My goal was a minimum direct gap of 6.371 eV for Al2O3 (C2/m), within 0.030 eV, by adjusting the biaxial strain in the (001) plane. I did the calculations in the unnamed plane-wave code at the r2SCAN level. Of all the settings, only -4.5, -3, -1.5 and 0 % are open to me for runs.

Starting at 0 %, I got a value of 5.858 eV.

The value from my first run was too low, and that run had used the last setting available in that direction. That left one side only, so I tried -3 % and got 6.266 eV.

The direction was right but the step too small, so the next run was at -4.5 %, which gave 6.383 eV.

This meets the target of 6.371 eV within the tolerance, and I ended the search after three runs.

Here is the full list of runs, in the order I ran them.

| strain (%) | minimum direct gap (eV) |
|---|---|
| 0 | 5.858 |
| -3 | 6.266 |
| -4.5 | 6.383 |